The question here is at which biaxial strain in the (010) plane the volume per atom of PdPtSi2 (Pmn2_1) reaches 14.55 Å³, within 0.02 Å³. We answer it with PBEsol calculations in Quantum ESPRESSO 7.5. The available settings are limited to -1, 0, +1 and +2 %.

Starting at 0 %, the result is 14.70 Å³. Our current value is too high, and stretching a crystal usually gives it more volume. The search therefore moves to −1 %, which gives 14.56 Å³. This lies within the tolerance around the target of 14.55 Å³, and the search stops after two runs.